Which of 15 crystals that contain caesium has a minimum direct gap of 4.5 eV, within 0.2 eV? You calculate the minimum direct gap for one candidate at a time with PBEsol in GPAW 26.7.0.

Previous calculations supply the formation energy of all candidates, listed below.

| candidate | structure | formation energy (eV/atom) |
|---|---|---|
| CsRbInAgCl6 | F-43m | −1.43 |
| Cs2NaInF6 | Fm-3m | −2.76 |
| CsLuS2 | R-3m | −1.86 |
| CsInP2S6 | Imm2 | −0.49 |
| CsKAgSbCl6 | P4/nmm | −1.31 |
| CsCd4P3 | P4/mmm | −0.19 |
| CsKSiF6 | F-43m | −3.15 |
| Cs2ScAgCl6 | P4/mmm | −1.85 |
| CsGeI2F | P4/mmm | −1.42 |
| CsNaPb2Cl6 | P4/mmm | −1.40 |
| Cs5Br4Cl | I4/m | −1.93 |
| Cs2Ba2BrCl5 | Cmmm | −2.28 |
| Cs4AgRhC4 | P-3m1 | 0.23 |
| Cs2HfCl6 | Fm-3m | −2.10 |
| Cs4NaLiSb2Cl12 | I4/mmm | −1.60 |

Past results for crystals that contain caesium guide the search. In these crystals a higher formation energy mostly means a smaller minimum direct gap.

You start with CsKSiF6, which gives 7.1 eV. The value is too high. Next is Cs5Br4Cl, whose formation energy of −1.93 eV/atom is higher, and the result is 4.4 eV. The value is close enough to 4.5 eV, so this crystal is the answer.